**Finding the biaxial strain in its plane that gives GeSnBi4Se8 (single layer) a chosen film height**

Runs with PET-OMat-S+D3(BJ) in UPET 0.3.1 are used to find the biaxial strain in its plane that brings the film height of GeSnBi4Se8 (single layer) to 10.79 Å, within 0.01 Å. Calculations are available only at 0, +0.5, +1 and +2 %.

A first run at 0 % yields 10.84 Å. At the first setting, which lies at one end of those available, the value is too high. It follows that the next candidate is +0.5 %. This run gives 10.78 Å. That is close enough to 10.79 Å. The search needed two runs in all. Between the runs, exactly 10.79 Å corresponds to about +0.417 %.